The runs below search 9 crystals of four elements for one with a minimum direct gap of 4.14 eV, within 0.08 eV. Candidates are taken in turn, and each is calculated with r2SCAN in VASP 6.6.1. The geometries come from an earlier relaxation with PBE and were kept as they were for the present calculations. For every candidate, the mean atomic mass is known in advance and is listed in the following table.

```
candidate          mean atomic mass (u)
AlGa2AsP2 (P3m1)                   50.5
NaScZr2O6 (Amm2)                   34.6
Y2Sc3InN6 (Cm)                     42.6
Zr2HfTiO8 (Cmmm)                   44.7
AlGa2TlP4 (Pm)                     61.8
TlAg2AsO4 (I-42m)                  69.9
LaAl2BiO6 (R32)                    49.8
Mg2GeSnO6 (R3)                     33.6
Cs2Au2Br5F (Fmm2)                 107.8
```

In earlier results for crystals of four elements, a smaller minimum direct gap mostly appears together with a higher mean atomic mass, and the search used this relation to decide which candidates to calculate.

1. Calculating TlAg2AsO4 first yields a minimum direct gap of 2.06 eV.
2. Since the value lies below the target, the search moves to a lower mean atomic mass and takes NaScZr2O6 (34.6 u), which yields 4.18 eV.

This crystal is therefore the one the search was looking for, found after two runs.